The target is a mean nearest-neighbour distance of 1.626 Å for SiO2 (P6_222), to within 0.001 Å. Runs with PET-OMat-S in UPET 0.3.1 at different values of the biaxial strain in the (11-20) plane are used to locate it. The calculations are restricted to the following settings: 0, +1, +2 and +3 %.

We begin at +3 %, which yields 1.634 Å. Because stretching a crystal usually moves its atoms apart, a result that is too high tells us which side of the range to try next. We therefore choose +1 % and obtain 1.626 Å. This is within the tolerance of the target, so the search ends here.